Search among 15 crystals of space group R3m that contain nitrogen for one with an elastic constant C12 of 169 GPa, with a tolerance of 7 GPa. The elastic constant C12 of each candidate is calculated in turn, with MACE-MPA-0 in MACE 0.3.16.

Volumes per atom for each candidate, from earlier calculations:

| candidate | volume per atom (Å³) |
|---|---|
| TaNb3CN3 | 11.1 |
| Hf4TiCN4 | 11.4 |
| Ga2In3AsN4 | 16.5 |
| Al2PN | 15.2 |
| Hf2Ti2N3 | 12.0 |
| Ga7As3PN3 | 17.9 |
| AlGa4N5 | 11.5 |
| AlFe3N4 | 10.1 |
| HfWCN | 11.1 |
| Y2Sc2GaN5 | 12.4 |
| Ga7SbAs3N3 | 18.7 |
| Zr2Hf2C3N | 12.6 |
| HfV4CN4 | 9.4 |
| B5P4N | 10.5 |
| YSc2AlN4 | 11.5 |

Among crystals of space group R3m that contain nitrogen, a larger volume per atom has mostly gone with a lower elastic constant C12 in earlier results, so the choice is made with that in mind.

For HfWCN, the first candidate, the calculated elastic constant C12 is 222 GPa.

The result lies above the target, so the search moves to a larger volume per atom. Zr2Hf2C3N, at 12.6 Å³, gives 147 GPa.

The two most recent results, joined by a straight line, point to a volume per atom of roughly 12.2 Å³. Hf2Ti2N3, with 12.0 Å³, is the nearest remaining candidate, and its calculation gave 134 GPa.

Hf2Ti2N3 moves the value away from the target, contrary to the rule of thumb. The volume per atom alone does not decide the outcome, so the search continues. With the value too low, AlGa4N5 comes next for its smaller volume per atom of 11.5 Å³, and it gives 90 GPa.

Moving on, since the result for AlGa4N5 went away from the target and does not fit the tendency. The volume per atom does not settle everything. With the value too low, Hf4TiCN4 comes next for its smaller volume per atom of 11.4 Å³, and it gives 173 GPa.

Close enough to 169 GPa. This crystal is the one, found after five runs.